We look for the pressure that brings the lattice parameter c of SrHfTi2O6 (P4/mmm) to 7.6774 Å, to within 0.0040 Å, with MACE-MPA-0 calculations run in MACE. Runs can be done only at 0, 2, 4 and 6 GPa.

The first run, at 0 GPa, gives 7.7054 Å. The value so far is too high. Since pressure usually shortens the lattice parameters, the next setting is 2 GPa, which gives 7.6801 Å. The result is close enough to 7.6774 Å, and the search ends here.